Finding the pressure that gives Ga3InO6 (Cm) a chosen minimum direct gap

Here the pressure serves as the setting to be tuned. The goal is a minimum direct gap of 2.04 eV for Ga3InO6 (Cm), within 0.02 eV, as calculated with PBEsol in VASP. Each calculation must use one of the settings 0, 3, 6, 9 and 12 GPa. Settings outside this list are not available.

Starting at 0 GPa, the calculation returns 1.79 eV. The first run was made at an extreme setting. Its result was too low. This left only the settings on one side as candidates. The next choice was 3 GPa, which gave 1.86 eV. Following a straight line through the two latest results, the target should lie near 10.7 GPa. The run is made at 12 GPa and yields 2.13 eV. The last two runs suggest, by a linear estimate, a setting of about 9.0 GPa. The closest available one is 9 GPa. It gives 2.05 eV. This value is within the tolerance. The search ends after four runs.

The runs described above are summarised below in chronological order.

| pressure (GPa) | minimum direct gap (eV) |
|---|---|
| 0 | 1.79 |
| 3 | 1.86 |
| 12 | 2.13 |
| 9 | 2.05 |